At which pressure does the product of resistivity and mean free path of Ni (fcc) reach 4.084 ×10⁻¹⁶ Ω m², to within 0.008 ×10⁻¹⁶ Ω m²? Calculations with PBE in VASP are used to find out. Runs are possible at 0, 3, 6 and 12 GPa and at no other settings.

The search starts at 0 GPa. The result there is 4.171 ×10⁻¹⁶ Ω m².
With the first setting already at the limit of the range and its result too high, every remaining candidate lies on one side. Next in line is 6 GPa, with a result of 4.084 ×10⁻¹⁶ Ω m².
The result falls within the tolerance, so no further runs are needed. In all, two runs were made.